This section describes a search for the strain along [100] under uniaxial stress that brings the band gap of CaTiO3 (I4/mcm) to 4.848 eV, with a tolerance of 0.006 eV. All runs use evGW@r2SCAN in VASP 6.6.1. Prior to these calculations, all structures were relaxed with HSE06. No setting other than 0, +0.8, +1.6 and +2.4 % can be used in a run.

The search is started at 0 %, where 4.971 eV is found. The first run was made at the extreme setting of the range, and the value obtained there was too high. Only settings on one side remain, so +1.6 % is run next. It gives 4.898 eV. From a linear estimate based on the last two results, the target is expected near +2.70 %. The closest setting that can be used is +2.4 %, where 4.848 eV is obtained. The search is complete after three runs: the setting +2.4 % gives 4.848 eV, which meets the target of 4.848 eV.